**Screening of indium-doped crystals by substitution energy**

One candidate at a time, PBE calculations in VASP 6.6.1 are used to find which of 14 indium-doped crystals reaches a substitution energy of 7.823 eV, to within 0.200 eV. The distance to the site's neighbours of each candidate, taken from earlier calculations, is listed below.

<table>
<tr><th>candidate</th><th>crystal structure</th><th>defect</th><th>mean distance to neighbours (Å)</th></tr>
<tr><td>ScTiN2</td><td>Pmmn</td><td>In-doped, cell of 32 atoms</td><td>2.2595</td></tr>
<tr><td>IrRu</td><td>R-3m</td><td>In-doped, cell of 32 atoms</td><td>2.7906</td></tr>
<tr><td>Ti2GaCuO6</td><td>R3</td><td>In-doped, cell of 40 atoms</td><td>2.1734</td></tr>
<tr><td>Cr2CuSe4</td><td>spinel</td><td>In-doped, cell of 28 atoms</td><td>2.5931</td></tr>
<tr><td>Au4SnBi</td><td>R3</td><td>In-doped, cell of 24 atoms</td><td>3.3380</td></tr>
<tr><td>Ti2AlN</td><td>P6_3/mmc</td><td>In-doped, cell of 32 atoms</td><td>2.9473</td></tr>
<tr><td>PdIr2</td><td>I4/mmm</td><td>In-doped, cell of 27 atoms</td><td>2.7778</td></tr>
<tr><td>MgZnSn2O6</td><td>R3</td><td>In-doped, cell of 40 atoms</td><td>2.2065</td></tr>
<tr><td>SnPb5Se6</td><td>P2/m</td><td>In-doped, cell of 24 atoms</td><td>3.0316</td></tr>
<tr><td>Mg2Al3GaO8</td><td>C2/m</td><td>In-doped, cell of 28 atoms</td><td>2.1735</td></tr>
<tr><td>ZrO2</td><td>P4_2/nmc</td><td>In-doped, cell of 24 atoms</td><td>2.1366</td></tr>
<tr><td>HfTaAlC</td><td>P-3m1</td><td>In-doped, cell of 32 atoms</td><td>3.0932</td></tr>
<tr><td>NaAgSn</td><td>P6_3/mmc</td><td>In-doped, cell of 36 atoms</td><td>3.1747</td></tr>
<tr><td>PtSb2</td><td>Pa-3</td><td>In-doped, cell of 24 atoms</td><td>2.7876</td></tr>
</table>

The selection was guided by earlier results for indium-doped crystals, according to which those with a larger distance to the site's neighbours mostly have a lower substitution energy.

In-doped Ti2GaCuO6 is calculated first: 0.610 eV.

Below target, hence a candidate with a smaller distance to the site's neighbours: In-doped ZrO2 (distance to the site's neighbours 2.1366 Å) gives 7.859 eV.

The crystal sought is therefore this one. No further candidates were examined.